**Finding the biaxial strain in the (0001) plane that gives Al2SbAs (R3m) the wanted maximum zone-centre phonon frequency without LO shift**

Here we search for the biaxial strain in the (0001) plane that gives Al2SbAs (R3m) a maximum zone-centre phonon frequency without LO shift of 361.66 cm⁻¹, within 0.60 cm⁻¹. Each run is a calculation with PBE+D3(BJ) in CP2K. Only the settings -1.5, -0.75, 0, +0.75 and +1.5 % can be used for the runs, so we have to pick from this list.

The first run, at -1.5 %, gives 368.07 cm⁻¹. Here is what we know so far: the first run used the end of the range, and its value is too high. The remaining settings all lie on one side of it. Trying 0 % next, we get 361.77 cm⁻¹. We have hit the target of 361.66 cm⁻¹ closely enough, so no more runs are needed. In total the search took two runs.